There are 9 crystals of space group I4_1md to choose from. The aim is a density of states near the Fermi level of 0.519 states/eV per atom, within 0.010 states/eV per atom. Candidates are calculated one after the other with PBE in CP2K. The geometries were not relaxed with the same method. They had been relaxed with PBEsol in advance. The mean atomic mass requires no new calculation. The table shows it for every candidate.

| candidate | mean atomic mass (u) |
|---|---|
| LaPtGe | 136 |
| WMoN | 98 |
| BaInSb | 125 |
| LaIrP | 121 |
| BaInBi | 154 |
| WP | 107 |
| CeAlSn | 95 |
| TiMoN | 53 |
| BaInAs | 109 |

For crystals of space group I4_1md, earlier results indicate that the mean atomic mass and the density of states near the Fermi level tend to move in opposite directions. This informs which candidate to try.

1. The first candidate is BaInAs. Its density of states near the Fermi level comes out as 0.350 states/eV per atom.
2. This is too low. The next candidate should have a lower mean atomic mass. We take WMoN, with a mean atomic mass of 98 u. It gives 0.619 states/eV per atom.
3. Drawing a straight line through the last two points, we expect the target at a mean atomic mass of roughly 102 u. We take WP (107 u), the nearest remaining. The result is 0.522 states/eV per atom.

With this result the target is met. The search ends here.